### Crystals of space group P4/mmm: picking a crystal with the desired minimum direct gap

The task is to find, among 9 crystals of space group P4/mmm, one whose minimum direct gap is 2.145 eV within 0.100 eV. The minimum direct gap comes from MS2 calculations in GPAW, run for one candidate at a time.

Every candidate has a known mean atomic mass, shown in the following table.

| candidate | mean atomic mass (u) |
|---|---|
| YHF2 | 32.0 |
| ScInN2 | 46.9 |
| TiPbSO2 | 63.8 |
| InHF2 | 38.5 |
| ScHF2 | 21.0 |
| CaTiSO2 | 30.4 |
| GaHF2 | 27.2 |
| HfTeF2 | 86.0 |
| Pb2SeS | 131.4 |

In earlier results for crystals of space group P4/mmm, the mean atomic mass and the minimum direct gap mostly move in opposite directions. A higher mean atomic mass therefore points to a smaller minimum direct gap, and that guides the choice.

1. The search begins with ScInN2, which gives 1.115 eV.
2. The result is below the target, so I moved to a crystal with a lower mean atomic mass, namely GaHF2 at 27.2 u. It gives 2.104 eV.

With this result inside the tolerance, the search is complete after two runs.